Searching caesium-doped crystals that contain oxygen for a target gap between filled and empty levels

Among 8 caesium-doped crystals that contain oxygen, I look for a gap between filled and empty levels of 3.70 eV within 0.20 eV. Each candidate is calculated in turn with r2SCAN in VASP 6.6.1.

The change in volume per atom of each candidate is known from earlier calculations and is listed in the table below.

```
candidate   crystal structure                      defect  change in volume (%)
BaWO4                  I4_1/a  Cs-doped, cell of 24 atoms                   4.2
K3TaO8                  I-42m  Cs-doped, cell of 24 atoms                   4.7
Ba5Ta4O15               P-3m1  Cs-doped, cell of 24 atoms                   1.0
K3Nb3B2O12               P31m  Cs-doped, cell of 40 atoms                   1.0
BaCu2O2              I4_1/amd  Cs-doped, cell of 30 atoms                   2.5
KReO4                  I4_1/a  Cs-doped, cell of 24 atoms                   7.2
BaY2O4                 spinel  Cs-doped, cell of 56 atoms                   0.9
K2Ge2Pb2O7                P-3  Cs-doped, cell of 39 atoms                   2.1
```

In earlier results for caesium-doped crystals that contain oxygen, candidates with a larger change in volume per atom mostly showed a larger gap between filled and empty levels. I choose the next candidate accordingly.

I begin with Cs-doped Ba5Ta4O15 and find a gap between filled and empty levels of 0.00 eV.

Since the value is too low, the next candidate should have a larger change in volume per atom. I take Cs-doped K3TaO8 (4.7 %), which yields 3.80 eV.

The value agrees with 3.70 eV within the tolerance, so this crystal is the answer to the search.